### Matching a wanted effective electron mass among crystals of space group Imm2

Among 11 crystals of space group Imm2, we seek one whose effective electron mass is 0.26 mₑ, within 0.03 mₑ. Calculations with PBE in VASP check the candidates one at a time. Before these calculations, the structures had been relaxed with PBEsol.

Earlier calculations give the minimum direct gap of each candidate. The table lists them.

```
candidate    minimum direct gap (eV)
ZnCdHgTe3                      0.322
YSc2In2N5                      1.300
AlIn2SbP2                      0.360
Si2GeSnO8                      2.592
Si2Ge3SnN8                     2.213
CsRbO2                         1.936
Si4GeSn                        0.305
Al2Ga3Sb3P2                    0.385
Ga2B3P5                        0.709
LaYAl2O6                       4.226
LaAl2BiO6                      3.379
```

The choice follows a trend seen in earlier results for crystals of space group Imm2. In these crystals, the effective electron mass mostly rises with the minimum direct gap. A larger minimum direct gap usually means a larger effective electron mass.

The first candidate is LaYAl2O6. Its effective electron mass comes out at 0.83 mₑ.

To bring the value down, we need a smaller minimum direct gap. YSc2In2N5 has 1.300 eV and gives 0.85 mₑ.

Against expectation, YSc2In2N5 moved the value away from the target. The minimum direct gap is only part of the story. We keep looking. To bring the value down, we need a smaller minimum direct gap. Si4GeSn has 0.305 eV and gives 0.29 mₑ.

So the search has found its crystal. It took three runs.